### Finding the biaxial strain in the (001) plane that gives Ti8BiO7 (Cmmm) a chosen mean nearest-neighbour distance

The question is which biaxial strain in the (001) plane brings the mean nearest-neighbour distance of Ti8BiO7 (Cmmm) to 2.0758 Å within 0.0010 Å. It is answered by runs with PBE in Quantum ESPRESSO. Runs are possible only at -1.2, 0, +1.2 and +2.4 %.

At -1.2 %, the first calculation gives 2.0634 Å. So far the value is too low. It is known that stretching a crystal usually moves its atoms apart. This points to +1.2 % as the next setting. The result is 2.0847 Å. The linear estimate from the last two runs is about +0.2 %. The next run uses the nearest available setting, 0 %, and gives 2.0755 Å. This matches the target of 2.0758 Å within the tolerance. The search stops here.

The runs, in the order in which they were made, are as follows.

\begin{tabular}{lr}
\hline
strain (\%) & mean nearest-neighbour distance (Å) \\
\hline
-1.2 & 2.0634 \\
1.2 & 2.0847 \\
0 & 2.0755 \\
\hline
\end{tabular}